# The search for a given volume per atom among crystals of space group C2/c

Among 12 crystals of space group C2/c, one with a volume per atom of 11.0 Å³ within 0.2 Å³ is sought. Candidates are calculated one after the other with PBE+U using VASP.

The mean atomic mass of each candidate is already known and is listed in the following table.

```
candidate	mean atomic mass (u)
RbVCoF6	34.37
LiNiCu2F7	29.61
Ta2Zn2CoO8	52.28
NaVMo2O8	32.82
Tl2FeF5	69.95
Nb2Mn3O8	36.82
SrMnAgF6	40.49
GdNi2B2	59.25
FeGeO3	35.29
MnCo2O5	31.60
SrNiSe2O6	40.02
Co2SO4F2	27.99
```

For crystals of space group C2/c, previous results suggest that the mean atomic mass and the volume per atom tend to rise together: those with a higher mean atomic mass mostly have a larger volume per atom. This serves as a guide in the present search.

1. For SrMnAgF6, the first crystal considered, the volume per atom comes out as 16.5 Å³.
2. To lower the result, a candidate with a lower mean atomic mass is selected, namely Co2SO4F2 (27.99 u). It yields 11.0 Å³.

The deviation from the target lies within the tolerance. This crystal is accordingly the one sought, found after two runs.